This entry determines, by r2SCAN+D3(BJ)-ATM calculations in the unnamed plane-wave code, the biaxial strain in the (001) plane at which SeC2S2N2 (Pnma) attains an effective hole mass of 2.60 mₑ within 0.01 mₑ. For this question I am restricted to runs at 0, +1.2, +2.4 and +3.6 %.

The first run, at 0 %, gives 2.32 mₑ. The first run used a setting at one end of the available range, and its result was too low. Only the settings on one side of it are left, so I run +1.2 % next. It gives 2.37 mₑ. I keep going the same way, to +2.4 %, since the last step did not go far enough. It yields 2.47 mₑ. The linear estimate through the last two points is +4.0 %. Taking the nearest available setting, +3.6 %, I obtain 2.61 mₑ. This result lies close enough to 2.60 mₑ, and the search ends after four runs.

The table below gathers every run from this entry, in the order I carried them out.

```
strain (%)  hole mass (mₑ)
0                     2.32
1.2                   2.37
2.4                   2.47
3.6                   2.61
```